The search here runs through 10 crystals that contain cadmium, looking for a shear modulus of 48 GPa within 1 GPa. Each candidate is calculated in turn with PBE, using the unnamed code.

Earlier calculations already give the formation energy of each candidate, as the table shows.

```
candidate,formation energy (eV/atom)
ZnCdSnO4 (Pmma),-1.3899
Zn2Cd2SiGeS8 (C2/m),-0.4468
Cd2PbP2 (P-4m2),0.1242
Zn3CdTe2Se2 (Cmm2),-0.5466
GaCd3C (Pm-3m),0.7273
ZnCd3Se3S (R3m),-0.6489
ZnCdGeO4 (Pmma),-1.3375
Zn3Cd2Te3Se2 (R3m),-0.5077
BaSrCd4Sb4 (P2/m),-0.5368
Zn3Cd3Se5S (P3m1),-0.6554
```

Earlier results for crystals that contain cadmium show that those with a higher formation energy mostly have a lower shear modulus, which helps guide the choice.

The search starts with Cd2PbP2, which gives 12 GPa.

Since the value is below the target, ZnCdSnO4 follows, its formation energy of -1.3899 eV/atom being lower. It returns 48 GPa.

This is the crystal the search was looking for, found after two runs.